At what pressure does the density of MoN (NiAs type) come to 9.39 g/cm³, within 0.01 g/cm³? Calculations with r2SCAN+rVV10 in the unnamed plane-wave code answer this. The computed data cover only the settings 0, 2.5, 5, 7.5 and 10 GPa.

Run one, at 10 GPa, gives 9.46 g/cm³.
The value so far is too high. Since pressure raises the density, the next run uses 5 GPa, which gives 9.34 g/cm³.
A linear estimate places the target at about 7.1 GPa. The run at the nearest setting, 7.5 GPa, yields 9.40 g/cm³.
The target of 9.39 g/cm³ is thus met within the tolerance.

The following table lists all runs in chronological order.

```
pressure (GPa)	density (g/cm³)
10	9.46
5	9.34
7.5	9.40
```